At which strain along [1-100] under uniaxial stress does the volume per atom of Na6BiSb (P-6m2) reach 30.829 Å³, within 0.010 Å³? Calculations with PBE in the unnamed code answer this. Runs are possible only at -0.5, 0, +0.5 and +1 %.

The search starts at 0 % with a result of 30.743 Å³.

So far the value is too low. Given that stretching a crystal usually gives it more volume, +1 % is run next and produces 30.916 Å³.

A straight line through the last two runs reaches the target at about +0.50 %. The nearest available setting, +0.5 %, gives 30.827 Å³.

The tolerance is met, which completes the search after three runs.